The task is to find the pressure that brings the change in volume per atom of SiO2 (rutile) to −1.051 %, within 0.100 %, with SevenNet-l3i5+D3(BJ) calculations in SevenNet. Runs could be performed at 3, 6, 9 and 12 GPa and at no other settings.

A first calculation at 12 GPa gives −3.840 %. The value from the first run, made at an extreme setting, lies below the target. With the search thus confined to one side, 6 GPa follows and gives −2.009 %.

A linear estimate from the last two runs puts the target near 2.9 GPa. The closest setting available is 3 GPa, which gives −1.031 %. This lies within the tolerance, and the search ends after three runs.